We searched 11 crystals that contain bismuth for a formation energy of -2.1528 eV/atom within 0.1000 eV/atom, running AM05 in SIESTA on one candidate at a time. The mean atomic mass was already known for each candidate and is listed below.

```
candidate          mean atomic mass (u)
ScAlBi2O6 (P-6m2)                  58.6
CuBiTe2 (R3m)                     131.9
Tl2BiAsCl8 (Immm)                  81.4
NaScBi2Sb2 (Pm)                   121.6
MgSn2Bi2 (R-3m)                   135.9
TlBiTeSe (C2/m)                   155.0
LaScAlBiO6 (R3)                    51.6
KTiBiO4 (P4/nmm)                   51.4
BaLaBiCl8 (C2)                     69.9
Li3LaBiP (P3m1)                    66.6
Sr2NbBiO6 (Amm2)                   57.3
```

Earlier results for crystals that contain bismuth showed that those with a higher mean atomic mass mostly had a higher formation energy, and this guided the choice.

The search began with CuBiTe2, at 0.1259 eV/atom.

Since the result was too high, we chose KTiBiO4, with a lower mean atomic mass of 51.4 u. It gave -2.1778 eV/atom.

With this result the crystal was identified, and the search was complete.